# Selection of a candidate from crystals of space group I-4m2 on the basis of formation energy

The aim of this search is to identify, among 11 crystals of space group I-4m2, one whose formation energy equals −0.249 eV/atom to within 0.050 eV/atom. Each candidate was calculated individually with MACE 0.3.16 at the MACE-MPA-0 level. Each candidate's volume per atom is already known from earlier calculations, and the values are tabulated as follows.

| candidate | volume per atom (Å³) |
|---|---|
| Zn3SeS2 | 21.3 |
| SnAs2Te2S2 | 25.7 |
| SnBi2Te2S2 | 30.6 |
| PbSb | 31.3 |
| SnSb2Te2S2 | 28.9 |
| GaIn2As2P | 26.7 |
| TiTaO4 | 12.5 |
| ErCoAuB2 | 12.6 |
| In3AsN2 | 19.8 |
| SrMnCoAs2 | 18.9 |
| HfTiS4 | 21.9 |

Among crystals of space group I-4m2, a larger volume per atom has in earlier results mostly gone with a higher formation energy. The selection of candidates was guided accordingly.

For HfTiS4, taken first, the result is −1.277 eV/atom.

As the result falls short of the target, we turned to SnSb2Te2S2, whose volume per atom is larger (28.9 Å³). The calculated value is −0.073 eV/atom.

A linear estimate from the two most recent results places the target near a volume per atom of 27.9 Å³. The nearest remaining candidate is GaIn2As2P, with 26.7 Å³, which yields −0.266 eV/atom.

This crystal is therefore the one sought, and the search ends here.